In search of the right biaxial strain in the (001) plane: the mean nearest-neighbour distance of GaInP2 (P-4m2)

Calculations with PBE, performed in ABINIT 10.8.3, are used to locate the biaxial strain in the (001) plane at which GaInP2 (P-4m2) has a mean nearest-neighbour distance of 2.438 Å, within 0.002 Å. Within this study, a crystal can be computed at -1.5, 0, +1.5 and +3 % only.

At +3 %, the starting point, the calculation returns 2.480 Å. It is well established that stretching a crystal usually moves its atoms apart. As the current result was too high, the setting 0 % was the sensible next choice, and it returned 2.452 Å. The two latest results, joined by a straight line, suggest about -1.5 %. At -1.5 %, the closest available value, the calculation gives 2.438 Å. With this result inside the tolerance, the search is complete after three runs.